Setting the lattice parameter a of Mn3CdTe4 (P-3m1) by adjustment of the pressure

The question is at which pressure the lattice parameter a of Mn3CdTe4 (P-3m1) reaches 4.006 Å, to within 0.008 Å. Calculations with VASP 6.6.1 at the optB86b-vdW level are used to answer it. Calculations are, however, available only at 0, 1.5, 3, 4.5 and 6 GPa, so the answer must be drawn from these settings alone.

The first run, at 0 GPa, gives 4.122 Å.

Because pressure usually shortens the lattice parameters, a value that is too high indicates which side of the range to explore. The next run, at 1.5 GPa, yields 4.080 Å.

A linear estimate from the last two points places the target near 4.1 GPa, so the next run is at 4.5 GPa, the closest setting available. It gives 4.002 Å.

This agrees with the target of 4.006 Å to within the tolerance, and the search ends after three runs.